## A crystal among crystals that contain niobium with the target elastic constant C44

I went looking among 11 crystals that contain niobium for one with an elastic constant C44 of 163 GPa (tolerance 5 GPa), running UPET with PET-MAD-S 1.6 on one candidate after another.

Here is the formation energy for each candidate, taken from earlier calculations:

| candidate | structure | formation energy (eV/atom) |
|---|---|---|
| Zr2Nb2CN3 | R-3m | -1.38 |
| HfTiNbN3 | P3m1 | -1.69 |
| Nb4P3C | P3m1 | -0.77 |
| NbGaN2 | P3m1 | -0.65 |
| Ta2NbW5 | I4/mmm | -0.07 |
| TaNb7 | I4/mmm | 0.00 |
| Nb2Mo | P-3m1 | -0.04 |
| NbC | NiAs type | -0.62 |
| Nb7Mo | Pm-3 | 0.03 |
| Ta4NbP5 | P-6m2 | -1.03 |
| NbSi3C4 | R3m | -0.16 |

Among crystals that contain niobium, a higher formation energy has mostly gone with a lower elastic constant C44 in earlier results. I let that steer which candidate to try.

The first crystal I calculated was TaNb7, which gave 9 GPa. As the last result was too low, the search moved to a lower formation energy and took HfTiNbN3 (-1.69 eV/atom), giving 174 GPa. From a linear estimate based on the last two results, the target should be near a formation energy of -1.58 eV/atom. The closest remaining candidate is Zr2Nb2CN3, at -1.38 eV/atom, which gave 166 GPa. So this one fits, and I did not need to look further.